Strain along [110] under uniaxial stress and the band gap of ZnCd3Te4 (P-43m)

At which strain along [110] under uniaxial stress does the band gap of ZnCd3Te4 (P-43m) come to 1.571 eV, within 0.007 eV? The question is addressed by calculations with HSE03, carried out in the unnamed plane-wave code. The geometries come from an earlier relaxation with LDA. Calculations are available only at -3.6, -2.4, -1.2 and 0 %, so the question can be answered only for these settings.

The first run, at -1.2 %, gives 1.676 eV.

With the result above the target and no direction yet known, a second run at -2.4 % is needed. It gives 1.626 eV.

According to a linear estimate from the last two runs, the target lies at about -3.7 %. A run at the nearest available setting, -3.6 %, gives 1.567 eV.

The result is close enough to the target value of 1.571 eV, so the search ends after three runs.